We look for a formation energy of −1.37 eV/atom, within 0.06 eV/atom, among 8 crystals of space group Cmmm. Each candidate is calculated in turn with PBE in GPAW 26.7.0.

We already have the mean atomic mass for all candidates, as listed here.

| candidate | mean atomic mass (u) |
|---|---|
| CoPtRuSi6 | 58.2 |
| TiVGe2 | 61.0 |
| TaFeSe4 | 92.1 |
| MoGeO4 | 38.8 |
| Ti2TaCrC4 | 47.1 |
| CaMgF4 | 23.4 |
| MoSiGe | 65.6 |
| TiTa | 114.4 |

For crystals of space group Cmmm, earlier results suggest that mean atomic mass and formation energy rise together: a higher mean atomic mass usually means a higher formation energy. This is how the candidates are chosen.

For CaMgF4, the first candidate, the result is −3.66 eV/atom.

That is below the target, so the next candidate has a higher mean atomic mass: MoSiGe, at 65.6 u. It gives −0.29 eV/atom.

A linear estimate through the last two points gives a mean atomic mass of about 52.1 u. The remaining crystal closest to that is Ti2TaCrC4, at 47.1 u. It comes out at −0.60 eV/atom.

Above the target. Next is MoGeO4, with a mean atomic mass of 38.8 u, which is lower. The calculation gives −1.67 eV/atom.

After four runs, the search ends without a match. The results so far, together with the rule that guided the search, place the wanted mean atomic mass between 38.8 u and 47.1 u, but none of the untried candidates falls in that range. The closest result was that of MoGeO4, at −1.67 eV/atom.